It is asked at which biaxial strain in its plane the work function of ZrSnSe4 (single layer) reaches 6.04 eV, within 0.01 eV. The question is answered by calculations with PBEsol in SIESTA. The settings open to calculation are restricted to -1.6, -0.8, 0, +0.8 and +1.6 %.

The search is begun at −0.8 %, where 5.93 eV is obtained. This value is too low. Since a single run does not show in which direction to proceed, a second run is made at 0 %. It gives 5.99 eV.

If the last two runs are joined by a straight line, the target is reached at about +0.67 %. The nearest setting that can be used is +0.8 %, where the value is 6.04 eV. Since this falls within the tolerance, the search is complete, three runs having been made.